This section searches 11 crystals of space group C2/m for a volume per atom of 20.9 Å³ within 0.5 Å³. Each candidate is calculated in turn with rVV10 in the unnamed plane-wave code. For all candidates, the mean atomic mass is known in advance, as the following table shows.

| candidate | mean atomic mass (u) |
|---|---|
| SiSCl2 | 32.76 |
| Zr2TiWTe8 | 119.58 |
| MnFeCl4 | 42.10 |
| ZrTiS4 | 44.56 |
| Nb2O5 | 37.97 |
| H4C9N2O | 9.76 |
| HfTiS4 | 59.10 |
| Ga2Se5 | 76.33 |
| MnCoBr2Cl2 | 57.43 |
| AlB3As4 | 44.89 |
| NiPS4 | 36.32 |

Earlier results establish a rule that holds for crystals of space group C2/m: the mean atomic mass and the volume per atom mostly rise together. This rule steers the search. Our first calculation, for AlB3As4, gives a volume per atom of 18.9 Å³. The value falls short of the target, so we move to HfTiS4, whose mean atomic mass of 59.10 u is higher. It gives 21.2 Å³. With this value within the tolerance, the search has found its crystal after two runs.